Our task is to find the pressure for which the lattice parameter a of Nb5CN4 (R-3m) comes to 3.128 Å, allowing a deviation of 0.001 Å. The calculations are done with r2SCAN in VASP 6.6.1. The calculations can only be run at the following settings: 0, 1.5, 3 and 6 GPa.

At 3 GPa, the starting point, the calculation yields 3.123 Å. The result so far is too low. Since pressure usually shortens the lattice parameters, the next setting should lie on the side that corrects this, so we ran 1.5 GPa, which gave 3.128 Å. This meets the target within the tolerance, and the search stops here. All together, two runs were made.